**Determination of the biaxial strain in the (11-20) plane at which AlGaIn2O6 (P-6m2) attains a specified strain normal to the plane**

The strain normal to the plane of AlGaIn2O6 (P-6m2) is to be brought to -1.69 %, within 0.20 %, by adjusting the biaxial strain in the (11-20) plane. Each run is a MACE-MPA-0 calculation in MACE 0.3.16. Results can be obtained at -2, -1, +1 and +2 % and at no other setting.

Starting at -2 %, one obtains 2.13 %. The search has so far produced a value that is too high. Because a crystal that is stretched in a plane usually gets thinner across it, it proceeds to +1 %, where the result is -0.94 %. The straight line through the two most recent results meets the target at about +1.7 %. The nearest possible setting is +2 %, and it gives -1.80 %. That result lies within the tolerance, and the search is complete.